# Search over pressure for the target volume per atom of Cs4TiGeCl12 (R-3m)

The question is which pressure gives Cs4TiGeCl12 (R-3m) a volume per atom of 28.7 Å³, within 0.5 Å³. It was answered by calculations with SevenNet-0 in SevenNet. Calculations are available only at the following settings: 0, 2, 4 and 8 GPa.

A first calculation at 0 GPa yields 33.1 Å³. The value so far is too high. Since pressure lowers the volume per atom, the next setting to try is 4 GPa, which gives 26.2 Å³. From the last two runs, a linear estimate places the target at about 2.6 GPa. At 2 GPa, the closest available setting, the result is 28.4 Å³. That is close enough to the target of 28.7 Å³, and the search ends.